The task is to find, among 8 crystals of space group P-3m1, one whose density is 6.0 g/cm³ within 0.1 g/cm³. The density comes from PBE calculations in the unnamed code, run for one candidate at a time.

The following list gives the mean atomic mass of each candidate, known in advance.

| candidate | mean atomic mass (u) |
|---|---|
| Pb8H | 184.29 |
| Al2Cu3 | 48.92 |
| ZrC | 51.62 |
| Be3As2 | 35.38 |
| Si3Cl2 | 31.03 |
| Ge2Sb2Te5 | 114.09 |
| TiMoSe4 | 76.62 |
| Nb2Cl3 | 58.43 |

Earlier results for crystals of space group P-3m1 show that those with a higher mean atomic mass mostly have a higher density. That guides the choice of the next candidate. The search begins with ZrC, which gives 6.6 g/cm³. That is too high, so the next pick has a lower mean atomic mass: Be3As2, with 35.38 u. It gives 4.3 g/cm³. A linear estimate from the last two points places the target near a mean atomic mass of 47.38 u. The nearest candidate left is Al2Cu3 (48.92 u), which gives 5.9 g/cm³. With this result inside the tolerance, the search is complete after three runs.